# Change in volume per atom among niobium-doped crystals that contain oxygen

Among 13 niobium-doped crystals that contain oxygen, a crystal with a change in volume per atom within 0.100 % of 1.086 % is sought. Each candidate is calculated in turn with r2SCAN, using the unnamed code. Values of the distance to the site's neighbours for all candidates were available from earlier calculations and are collected below.

| candidate | crystal structure | defect | mean distance to neighbours (Å) |
|---|---|---|---|
| ScTaO4 | P2/c | Nb-doped, cell of 24 atoms | 2.0086 |
| ReMoO6 | P4mm | Nb-doped, cell of 32 atoms | 1.9845 |
| SiO2 | P3_221 | Nb-doped, cell of 27 atoms | 1.9138 |
| Li5TaO5 | C2/m | Nb-doped, cell of 66 atoms | 1.9871 |
| Si2N2O | Cmc2_1 | Nb-doped, cell of 40 atoms | 1.9622 |
| Ba3ZrHf2O9 | P4/mmm | Nb-doped, cell of 30 atoms | 2.0545 |
| ZrHf3O8 | Amm2 | Nb-doped, cell of 24 atoms | 2.0050 |
| HfTi3O8 | Cm | Nb-doped, cell of 36 atoms | 1.9944 |
| HfTiO4 | Pmc2_1 | Nb-doped, cell of 24 atoms | 1.9246 |
| Bi2SeO2 | I4/mmm | Nb-doped, cell of 25 atoms | 2.1070 |
| CdSnO3 | R32 | Nb-doped, cell of 40 atoms | 2.0165 |
| WMoO6 | P4/mmm | Nb-doped, cell of 32 atoms | 1.9575 |
| TaAlO4 | Pbcn | Nb-doped, cell of 48 atoms | 2.0051 |

Earlier results for niobium-doped crystals that contain oxygen show that those with a larger distance to the site's neighbours mostly have a smaller change in volume per atom. This trend guides the choice of candidates. For the first candidate, Nb-doped ZrHf3O8, the change in volume per atom comes out as -0.528 %. Being below the target, this calls for a smaller distance to the site's neighbours. Nb-doped Si2N2O, at 1.9622 Å, gives 2.592 %. A linear estimate from the last two results places the target near a distance to the site's neighbours of 1.9829 Å. The closest remaining candidate is Nb-doped ReMoO6, at 1.9845 Å, with 1.953 %. Being above the target, this calls for a larger distance to the site's neighbours. Nb-doped HfTi3O8, at 1.9944 Å, gives 1.081 %. This crystal satisfies the tolerance and is the one looked for, and the search concludes after four runs.